**Minimum direct gap of Al2AsP (R3m) as a function of biaxial strain in the (0001) plane**

Problem: find the biaxial strain in the (0001) plane at which the minimum direct gap of Al2AsP (R3m) reaches 1.586 eV within 0.030 eV. The minimum direct gap is calculated with PBE in GPAW. Only the settings 0, +1, +2 and +3 % can be computed.

The search begins at 0 %, where the value obtained is 2.095 eV. An extreme setting was used first and gave a value above the target. The search is thus confined to the settings on the opposite side, of which +2 % is taken next. It yields 1.781 eV. A straight line through the last two runs reaches the target at about +3.2 %. The nearest available setting is +3 %, which gives 1.569 eV. The tolerance is met, and no further runs are needed. The search took three runs.